**Search over biaxial strain in the (001) plane for a given minimum direct gap of Cd2TeSe (P-4m2)**

At which biaxial strain in the (001) plane does the minimum direct gap of Cd2TeSe (P-4m2) come to 0.39 eV, within 0.01 eV? Calculations with PBE in GPAW are used to answer this. Only the following settings can be computed: -4.5, -3, -1.5 and 0 %.

A first run at 0 % yields 0.42 eV. The first run used the setting at one end of the range. Its value was too high. Only settings on one side are left, so -3 % is next. It gives 0.36 eV.

A linear estimate based on the last two runs gives roughly -1.5 %. The next run uses -1.5 %, nearest to that, and yields 0.39 eV. This run is within the tolerance. No further settings are tried.

The table lists the runs above in the sequence in which they were made.

```
strain (%),minimum direct gap (eV)
0,0.42
-3,0.36
-1.5,0.39
```